Matching a target band gap within crystals of space group P1

To find which of 14 crystals of space group P1 has a band gap of 4.787 eV within 0.200 eV, candidates are calculated one at a time with PBEsol in VASP 6.6.1.

The candidates and their mean nearest-neighbour distance, as found in earlier calculations, are as follows.

| candidate | mean nearest-neighbour distance (Å) |
|---|---|
| NaCa2LiSi2H2O8 | 1.6095 |
| Re2MoSe4 | 2.5157 |
| Nb4AsP3O16 | 1.7618 |
| ZrHfV2S8 | 2.3932 |
| Al3PdPt3Ge | 2.5880 |
| Al3Pd2Pt2Ge | 2.5812 |
| YAl2Ga2InN6 | 1.9489 |
| Cd4Si2GeSnN8 | 1.9112 |
| HfV3Se8 | 2.4938 |
| Al10Sb5As4P | 2.4961 |
| NaLi3B4O8 | 1.5176 |
| La9Pd5Pt | 2.9562 |
| Ge2SnPbSe2S2 | 2.6245 |
| GeSn3Se2S6 | 2.3567 |

In earlier results for crystals of space group P1, mean nearest-neighbour distance and band gap have mostly moved in opposite directions, a larger mean nearest-neighbour distance going with a smaller band gap. This helps decide which candidate to try. Starting with Ge2SnPbSe2S2, the band gap comes out at 0.000 eV. Too low, so NaLi3B4O8 is tried next, with a smaller mean nearest-neighbour distance of 1.5176 Å. Its result is 4.839 eV. This crystal is the one that was looked for, so the search ends after two runs.